The question is at which biaxial strain in the (001) plane the maximum zone-centre phonon frequency without LO shift of YAl3N4 (Cmmm) reaches 702.4 cm⁻¹, to within 3.0 cm⁻¹. Calculations with VASP at the PBE level are used to answer it. Calculations are, however, available only at -1.5, 0, +1.5 and +3 %, so the answer must be drawn from these settings alone.

We begin at 0 %, which gives 724.4 cm⁻¹. This is too high, and a single run does not show in which direction to proceed, so a second run is made at +1.5 %. It gives 702.2 cm⁻¹. With the target met to within the tolerance, nothing further is required.